Search over biaxial strain in the (001) plane for the volume per atom of HfV2 (cubic Laves)

The question is which biaxial strain in the (001) plane brings the volume per atom of HfV2 (cubic Laves) to 16.28 Å³, within 0.01 Å³. It is answered with SevenNet-0 in SevenNet. Values are available at -2, -1, 0, +1 and +2 %. Other settings have no entries.

At 0 %, the first run gives 16.32 Å³. Because stretching a crystal usually gives it more volume, a value that is too high calls for a move to -2 %. The run with -2 % gives 16.23 Å³. The last two runs give a linear estimate of about -0.9 %. The next run is at -1 %, the nearest available setting. It gives 16.28 Å³. That is within the tolerance. In total the search took three runs.